# Using strain along [100] under uniaxial stress to adjust the band gap of Sr2In2O5 (Ima2)

For Sr2In2O5 (Ima2), the band gap depends on the strain along [100] under uniaxial stress. We look for the setting that gives 1.422 eV, within 0.004 eV, using r2SCAN in VASP. Runs can only be made at -0.8, 0, +0.8 and +1.6 %.

At +1.6 %, the starting point, the value comes out as 1.393 eV.

The opening run, at one extreme of the settings, fell short of the target. Because of this, only settings on one side are left. We try +0.8 % next and obtain 1.422 eV. We are now within the tolerance, and the search is complete.